This entry searches 10 crystals that contain strontium for one with a Young's modulus of 40.40 GPa, within 6.00 GPa. Candidates are calculated one by one with SevenNet-l3i5 in SevenNet.

The table below gives the volume per atom of every candidate. These values come from earlier calculations.

| candidate | volume per atom (Å³) |
|---|---|
| BaSrIN (R3m) | 30.3 |
| SrNbO3 (cubic perovskite) | 13.7 |
| Sr2HfMoN4 (C2/m) | 13.8 |
| SrCa3Al6O13 (R3m) | 15.6 |
| SrHfI2 (P-3m1) | 29.5 |
| BaSrHgP2 (Cmc2_1) | 29.1 |
| BaSrCuO3 (Imm2) | 16.3 |
| Sr5Ca3 (I4/mmm) | 49.8 |
| Sr3Si2P4 (C2/c) | 25.2 |
| Sr2HfPbO6 (Fm-3m) | 14.9 |

For crystals that contain strontium, earlier results indicate that the Young's modulus is mostly lower where the volume per atom is larger. The search uses this to decide which candidate to try.

Starting with Sr3Si2P4 gives a Young's modulus of 64.07 GPa.

Too high. Next is a crystal with a larger volume per atom, SrHfI2 at 29.5 Å³. Result: 63.93 GPa.

Too high, so the search moves to a larger volume per atom. BaSrIN has 30.3 Å³ and gives 43.87 GPa.

This crystal meets the target. Done.